# The share of Ta replaced by Fe at which Ta (bcc) attains a chosen Debye temperature

Using UPET with PET-OMat-S, we looked for the share of Ta replaced by Fe at which Ta (bcc) attains a Debye temperature of 292.82 K, accepting results within 9.00 K. Runs are available at 0, 25, 50, 75 and 100 % and at no other settings.

The first run, at 100 %, gives 463.32 K. Because the first run was already at a limit of the range and came out too high, the remaining choices all fall on one side. 75 % was next in line and produced 354.65 K.

From a straight line through the last pair of results, the target should be reached near 61 %. The nearest setting available to us is 50 %, and it yields 288.30 K. The result falls within the tolerance, so this setting is the one we keep.

For reference, every run discussed so far is collected below in the order it was made.

| share replaced (%) | elastic Debye temperature (K) |
|---|---|
| 100 | 463.32 |
| 75 | 354.65 |
| 50 | 288.30 |